This search goes through 9 crystals that contain oxygen one at a time, calculating the effective electron mass with optB86b-vdW in VASP 6.6.1, until one reaches 0.43 mₑ within 0.01 mₑ. Relaxation of the structures had been done with PBE ahead of these runs. For each candidate, the band gap from earlier calculations is as follows:

```
candidate          band gap (eV)
BaSrTi2O6 (I4mm)            1.80
SnSiO4 (P2_1)               2.57
PbSbAsO6 (P312)             1.97
HfSiO4 (Pmc2_1)             4.57
KNaTaNbO6 (Pmmm)            1.83
Ta2O5 (C2/m)                3.16
HfO2 (P2_1/c)               3.93
BaSn2PbO6 (I-42m)           1.24
PbBiSbO6 (P312)             0.88
```

For crystals that contain oxygen, earlier results show that a larger band gap mostly goes with a larger effective electron mass. The choice of candidate follows this.

First up is HfO2: its effective electron mass comes out at 1.44 mₑ. That is too high, so next is a crystal with a smaller band gap: PbBiSbO6, at 0.88 eV. It gives 0.43 mₑ. So this is the one, and the search is complete after two runs.